**Reaching a wanted lattice parameter c in TiTa5Ru6 (P2/m): a scan of the pressure**

For TiTa5Ru6 (P2/m), the pressure is varied until the lattice parameter c reaches 7.8828 Å within 0.0050 Å, with each run calculated by PBEsol in SIESTA. At settings other than 0, 3, 6 and 12 GPa, no runs could be done.

The search begins at 0 GPa, and the result there is 7.9096 Å. Up to this point the value was too high. It is known that pressure usually shortens the lattice parameters, so the search moved to 6 GPa and obtained 7.8533 Å. The last two runs give a linear estimate of about 2.9 GPa. The nearest setting to this is 3 GPa, where the result is 7.8810 Å. The difference from the target is within the tolerance, and the search was complete after three runs.